## A target electron affinity among films that contain silver

Here we have 12 films that contain silver, and we want the one whose electron affinity is 4.45 eV, give or take 0.04 eV. The electron affinity of each candidate gets calculated with LDA in CP2K, one after the other. One thing to keep in mind is that the structures were relaxed beforehand with a different method, PBEsol.

Earlier calculations have the band gap for all the candidates, listed below.

```
candidate       crystal structure    film  band gap (eV)
InAgS2(11-20)                P3m1   4.1 Å          1.847
Ag5Br2Cl3(100)               Immm   3.9 Å          2.151
ZrInAgTe3(010)             P2_1/m   8.2 Å          0.691
Ag3SnP7(010)               P2_1/m  16.5 Å          0.238
AlAgO2(11-20)                R-3m   5.8 Å          1.467
CaAgSb(010)                  Pnma   9.1 Å          0.324
Ag2S(100)                    Cmcm   9.3 Å          1.293
Ag2Te(010)                 P2_1/c   6.6 Å          0.486
NaSc2AgO4(010)               C2/m   4.8 Å          1.501
Ag2GeS3(100)               Cmc2_1   5.8 Å          1.371
AgAsPI(110)                  Pmm2   5.5 Å          0.279
Cs2InAgF6(110)              Fm-3m  12.7 Å          1.863
```

Going by earlier results for films that contain silver, those whose band gap is larger mostly have an electron affinity that is smaller. That steers the next pick. Starting with Ag3SnP7(010), we get an electron affinity of 5.07 eV. The value is too high. A crystal with a larger band gap is taken next, ZrInAgTe3(010) (0.691 eV), and gives 4.51 eV. The result exceeds the target, and the search turns to a larger band gap. The choice is Ag2GeS3(100), at 1.371 eV, which yields 4.48 eV. So the search is over, since this crystal is the one being looked for.